### Electron affinity across films that contain nitrogen: a search for a target value

Which of 8 films that contain nitrogen has an electron affinity of 2.954 eV, within 0.040 eV? We calculate the electron affinity candidate by candidate with PW91 in Quantum ESPRESSO 7.5. Before these calculations, we relax the crystal structures with PBE. We take the band gap of each candidate from earlier calculations and collect it in the table below.

```json
[
  {"candidate": "Sc2AlN3(10-10)", "crystal structure": "P-3m1", "film": "8.1 Å", "band gap (eV)": 0.8},
  {"candidate": "NbN(110)", "crystal structure": "I4_1md", "film": "5.1 Å", "band gap (eV)": 0.1},
  {"candidate": "MgSiN2(110)", "crystal structure": "I-42d", "film": "4.9 Å", "band gap (eV)": 2.0},
  {"candidate": "In2PN(11-20)", "crystal structure": "P3m1", "film": "7.8 Å", "band gap (eV)": 0.6},
  {"candidate": "LuScN2(001)", "crystal structure": "–", "film": "10 Å, Sc at the surface", "band gap (eV)": 0.3},
  {"candidate": "Si3N4(0001)", "crystal structure": "P6_3/m", "film": "5.9 Å", "band gap (eV)": 2.2},
  {"candidate": "LuN(001)", "crystal structure": "–", "film": "10 Å, Lu at the surface", "band gap (eV)": 0.4},
  {"candidate": "Sc5AlN6(100)", "crystal structure": "C2/m", "film": "14.2 Å", "band gap (eV)": 0.2}
]
```

Earlier results indicate that, among films that contain nitrogen, the electron affinity is mostly larger when the band gap is larger. We let this guide the search.

We start with Si3N4(0001). The calculation gives 3.985 eV. The result lies above the target. We move to a smaller band gap and choose Sc2AlN3(10-10) (0.8 eV), which yields 3.169 eV. Drawing a straight line through the last two results, we expect the target at a band gap of about 0.4 eV. The nearest candidate left is LuN(001) (0.4 eV), which yields 2.965 eV. This crystal matches the target of 2.954 eV, and the search stops after three runs.